Pressure required for a target density of CaO (rock salt)

Target: a density of 3.774 g/cm³ for CaO (rock salt), within 0.020 g/cm³, set by pressure. Runs use PET-OMAD-S in UPET 0.3.1. Settings other than 0, 4, 8 and 12 GPa are not available.

The first run, at 0 GPa, gives 3.440 g/cm³. With the value too low and given that pressure raises the density, the next run uses 8 GPa. It gives 3.665 g/cm³. The last two runs, joined by a straight line, reach the target at about 11.9 GPa. The run at 12 GPa, the nearest setting, yields 3.763 g/cm³. This meets the target within the tolerance, and no further runs are needed.

Below, the same runs appear in the order in which they were carried out.

```
pressure (GPa)  density (g/cm³)
0                         3.440
8                         3.665
12                        3.763
```